Progress on matching a set Debye temperature among crystals that contain titanium

We have been working through 10 crystals that contain titanium to find one with a Debye temperature of 478.1 K, within 7.0 K, by calculating the Debye temperature of each candidate in turn with PBEsol in the unnamed plane-wave code. The table below lists the mean nearest-neighbour distance of the candidates, taken from calculations carried out earlier.

\begin{tabular}{lrr}
\hline
candidate & structure & mean nearest-neighbour distance (Å) \\
\hline
TiPtSiGe & Pmn2\_1 & 2.5225 \\
Ti7NbC4 & R3m & 2.0907 \\
Mg2HfTiO6 & P4/mmm & 2.0969 \\
TiMo3 & P2/m & 2.6653 \\
Ca2Ti2MnO8 & C2/m & 1.9536 \\
TiMoC & I-4m2 & 2.0321 \\
Ti3CdN & Pm-3m & 2.2388 \\
Ti4CN3 & P4/mmm & 2.1029 \\
Ti2TaGe6 & C222 & 2.6454 \\
TiAlCu & Imma & 2.5884 \\
\hline
\end{tabular}

For crystals that contain titanium, previous results indicate that the Debye temperature tends to be lower where the mean nearest-neighbour distance is larger, and the choice of the next candidate followed this trend.

1. The first candidate was TiAlCu, whose Debye temperature came out as 538.5 K.
2. Since the value lay above the target, the next candidate was TiMo3, which has a larger mean nearest-neighbour distance of 2.6653 Å, and its calculation returned 421.8 K.
3. The last two results, joined by a straight line, suggest a mean nearest-neighbour distance of about 2.6282 Å. The nearest remaining candidate is Ti2TaGe6 (2.6454 Å), for which we found 475.1 K.

This is the crystal that was sought, so the search ended here after three runs.